## The elastic constant C33 across crystals that contain phosphorus and the search for a desired value

Which of 8 crystals that contain phosphorus attains an elastic constant C33 of 10.16 GPa, within a tolerance of 0.90 GPa? Candidates are calculated in turn, at the rev-vdW-DF2 level in Quantum ESPRESSO 7.5. The table below lists the formation energy of each candidate, taken from calculations carried out previously.

| candidate | structure | formation energy (eV/atom) |
|---|---|---|
| PI3 | P6_3 | −0.37 |
| PCl3 | P6_3 | −0.82 |
| AlSnPS | P3m1 | −0.44 |
| AlSiPS | P3m1 | −0.58 |
| PBr3 | P6_3 | −0.59 |
| GaP | P-6m2 | 0.04 |
| P2Te2Se | R-3m | 0.09 |
| BP | P6_3/mmc | −0.02 |

The choice is guided by earlier results for crystals that contain phosphorus, in which the elastic constant C33 is mostly higher where the formation energy is higher.

Starting with AlSnPS, one obtains an elastic constant C33 of 28.02 GPa. As the result exceeds the target, the next candidate should have a lower formation energy. PCl3, with −0.82 eV/atom, yields 8.89 GPa. This is too low, so a crystal with a higher formation energy is taken next: PBr3, whose formation energy is −0.59 eV/atom. It gives 10.13 GPa. The result agrees with the target of 10.16 GPa to within the tolerance, so this crystal is the one required.